Among 9 crystals of two elements, one with a minimum direct gap of 4.91 eV, within 0.10 eV, is sought. Candidates are calculated one at a time with G0W0@PBEsol in VASP 6.6.1. Geometries come from a prior relaxation with r2SCAN+D3(BJ).

The mean atomic mass of each candidate is already known:

\begin{tabular}{lr}
\hline
candidate & mean atomic mass (u) \\
\hline
BrF3 (Cmc2\_1) & 34.2 \\
GaSe (R3m) & 74.3 \\
AuCl3 (P2\_1/c) & 75.8 \\
GaSe (P-6m2) & 74.3 \\
HfS2 (CdI2 type) & 80.9 \\
BiI (C2/m) & 167.9 \\
SnSe2 (Ibam) & 92.2 \\
HfSe2 (CdI2 type) & 112.1 \\
SiSe2 (Ibam) & 62.0 \\
\hline
\end{tabular}

The choice is guided by earlier results for crystals of two elements: where the mean atomic mass is higher, the minimum direct gap is mostly smaller.

1. BiI comes first and gives 1.32 eV.
2. Too low. Next is SiSe2, whose mean atomic mass is lower at 62.0 u, giving 3.38 eV.
3. Since the value is too low, the search moves to a lower mean atomic mass: BrF3 (34.2 u), giving 5.74 eV.

Mean atomic mass of the wanted crystal, as inferred from the results and the search rule: between 34.2 u and 62.0 u. No untried candidate lies in this range, so the search stops here. The closest value, 5.74 eV, belongs to BrF3.